The question for HfSi2SnO8 (I-4m2) is at which biaxial strain in the (110) plane its band gap reaches 3.05 eV, within 0.02 eV. We are answering it with PBEsol calculations in VASP 6.6.1. For now, the set of settings we can run is limited to -2, -1, 0, +1 and +2 %.

At 0 %, the starting point, the result is 2.87 eV.

Too low so far. To see which way the value moves, we ran a second point at +1 % and got 2.75 eV.

The value moved away from the target, so the next run is on the other side, at -1 %, giving 2.97 eV.

The linear estimate from the two most recent runs is about -1.7 %, so we went to the nearest available setting, -2 %. That gives 3.06 eV.

That result falls inside the tolerance, which completes the search.